# Finding the biaxial strain in the (010) plane that gives Ni3Mo (Pmmn) a chosen density of states near the Fermi level

At which biaxial strain in the (010) plane does the density of states near the Fermi level of Ni3Mo (Pmmn) reach 0.87 states/eV per atom, within 0.01 states/eV per atom? Calculations with PBEsol in VASP answer this. Calculations are available only at -2.4, -1.2, 0, +1.2 and +2.4 %.

The search starts at 0 %, which gives 0.79 states/eV per atom. The result lies below the target, and one run cannot tell which way to move. Trying -2.4 % gives 0.96 states/eV per atom.

The last two runs, joined by a straight line, point to about -1.1 %. At -1.2 %, the nearest available setting, the value is 0.87 states/eV per atom. The result is within the tolerance, and no further run is needed.